TiVCN (R3m): matching a target mean nearest-neighbour distance by adjusting the strain along [0001] under uniaxial stress

Our aim is a mean nearest-neighbour distance of 2.0736 Å for TiVCN (R3m), within 0.0007 Å. The setting to vary is the strain along [0001] under uniaxial stress, and each run is a PBEsol calculation in CP2K 2026.2. Runs can be done at -1.2, 0, +1.2 and +2.4 %, but not at any setting in between or beyond.

Our starting point is 0 %, which gives 2.0716 Å.

The current result is too low. Given that stretching a crystal usually moves its atoms apart, the setting +1.2 % is the sensible next step, and it yields 2.0751 Å.

We stop here without a hit. The results for 0 % and +1.2 % bracket 2.0736 Å, and no setting lies between these two. Neither is within the tolerance. The closer one is +1.2 %, giving 2.0751 Å, and a straight-line estimate puts the target at about +0.7 %.